This search goes through 12 crystals of space group R-3 that contain oxygen to find one with a band gap of 5.383 eV, within 0.100 eV. Candidates are calculated one by one with G0W0@PBEsol, using VASP 6.6.1. Before these calculations, the structures had been relaxed with PBEsol, which is a different method. The table below lists the mean atomic mass of each candidate, which is already known.

| candidate | mean atomic mass (u) |
|---|---|
| CaSnB2O6 | 27.64 |
| LaZn2SbO6 | 48.74 |
| LaMg2SbO6 | 40.53 |
| Y2AlGaO6 | 37.05 |
| MgGeO3 | 28.99 |
| MgSnO3 | 38.20 |
| MgTiO3 | 24.03 |
| SiGe3O8 | 31.16 |
| CaZnC2O6 | 22.55 |
| TeSO6 | 31.96 |
| Al2O3 | 20.39 |
| Ba2LaTaO6 | 69.05 |

Earlier results for crystals of space group R-3 that contain oxygen show that those with a higher mean atomic mass mostly have a smaller band gap. This rule guides the choice of the next candidate. First, CaZnC2O6 is calculated. The result is a band gap of 6.839 eV. This is too high, so the next candidate should have a higher mean atomic mass. We take Y2AlGaO6, whose mean atomic mass is 37.05 u. It gives 6.982 eV. The result for Y2AlGaO6 moved away from the target, against the rule of thumb. So the mean atomic mass does not decide everything. The search continues. To lower the result, we choose a higher mean atomic mass. The candidate LaZn2SbO6 (48.74 u) gives 4.483 eV. From the last two results, a straight line points to a mean atomic mass near 44.53 u. LaMg2SbO6 is nearest among those left, with 40.53 u, and gives 5.401 eV. This crystal meets the target of 5.383 eV within the tolerance. The search ends here, after four runs.